Calculations with PBEsol in VASP are used to find the pressure at which Ca2ZrTiO6 (P4/mmm) has a lattice parameter a of 5.5273 Å, to within 0.0040 Å. The choice is limited to 0, 2, 4 and 8 GPa, because runs were possible only at these settings.

A first run at 0 GPa results in 5.6059 Å. Up to this point the value was too high. It is known that pressure usually shortens the lattice parameters, so the search moved to 4 GPa and obtained 5.5660 Å. The last two runs give a linear estimate of about 7.9 GPa. The nearest setting to this is 8 GPa, where the result is 5.5297 Å. This meets the target within the tolerance, which ended the search.